Using HSEsol in VASP, we calculate the minimum direct gap of 10 crystals that contain titanium one by one until a value of 4.588 eV, within 0.100 eV, is found. Prior to these calculations, the structures were relaxed with r2SCAN.

Below, each candidate is listed with its known mean atomic mass.

```json
[
  {"candidate": "TiGeO4", "structure": "P312", "mean atomic mass (u)": 30.7},
  {"candidate": "BaTiFe2O6", "structure": "R3", "mean atomic mass (u)": 39.3},
  {"candidate": "TiGeO4", "structure": "Cmmm", "mean atomic mass (u)": 30.7},
  {"candidate": "Ba2TiPbO6", "structure": "P4/mmm", "mean atomic mass (u)": 62.6},
  {"candidate": "Mg4TiSiO8", "structure": "P3m1", "mean atomic mass (u)": 21.5},
  {"candidate": "Na2Ti3Cl8", "structure": "R3m", "mean atomic mass (u)": 36.4},
  {"candidate": "Sr2TiSnO6", "structure": "I4/m", "mean atomic mass (u)": 43.8},
  {"candidate": "TiZnO3", "structure": "R-3", "mean atomic mass (u)": 32.2},
  {"candidate": "CsLaTi2O6", "structure": "P4/mmm", "mean atomic mass (u)": 46.4},
  {"candidate": "TiO2", "structure": "rutile", "mean atomic mass (u)": 26.6}
]
```

Earlier results for crystals that contain titanium link a higher mean atomic mass to a smaller minimum direct gap in most cases, and the candidates are chosen accordingly.

The calculation begins with CsLaTi2O6 and yields 2.990 eV.

Since the result falls short of the target, the next candidate has a lower mean atomic mass. This is TiZnO3 (32.2 u), which gives 4.644 eV.

The search is thus complete after two runs, with this crystal as the result.